### Which share of Al replaced by In gives the wanted density for ScAl3 (Cu3Au type)

The density of ScAl3 (Cu3Au type) should come to 6.6 g/cm³, within 0.2 g/cm³. I search over the share of Al replaced by In, with PBE in GPAW. My choice is limited to 0, 33.3, 66.7, 83.3 and 100 %.

I start at 100 %. It gives 7.0 g/cm³.

Since the first run sat at an extreme setting and gave too high a value, only one direction is left to search. The next run used 66.7 %. It gave 5.9 g/cm³.

A linear estimate gives about 88 %. I take 83.3 %, the nearest setting, and get 6.5 g/cm³.

Done. 83.3 % gives 6.5 g/cm³, close enough to 6.6 g/cm³.